Which of 10 crystals of space group P6_3/mmc has a volume per atom of 122.3 Å³, within 2.0 Å³? I calculate the volume per atom with r2SCAN in VASP, one candidate at a time.

The mean atomic mass of each candidate is already known and listed below.

<table>
<tr><th>candidate</th><th>mean atomic mass (u)</th></tr>
<tr><td>Cs</td><td>132.9</td></tr>
<tr><td>WSe2</td><td>113.9</td></tr>
<tr><td>BBi</td><td>109.9</td></tr>
<tr><td>MgO</td><td>20.2</td></tr>
<tr><td>Pd</td><td>106.4</td></tr>
<tr><td>I</td><td>126.9</td></tr>
<tr><td>TiAs</td><td>61.4</td></tr>
<tr><td>BiTe</td><td>168.3</td></tr>
<tr><td>AgCl</td><td>71.7</td></tr>
<tr><td>ZnO</td><td>40.7</td></tr>
</table>

To pick candidates, I rely on what earlier results show for crystals of space group P6_3/mmc: those with a higher mean atomic mass mostly have a larger volume per atom.

I start with ZnO. The calculation gives 11.4 Å³. Too low. The next candidate should have a higher mean atomic mass, so I pick Cs (132.9 u), which gives 123.7 Å³. So this crystal is the one I wanted, and I stop here.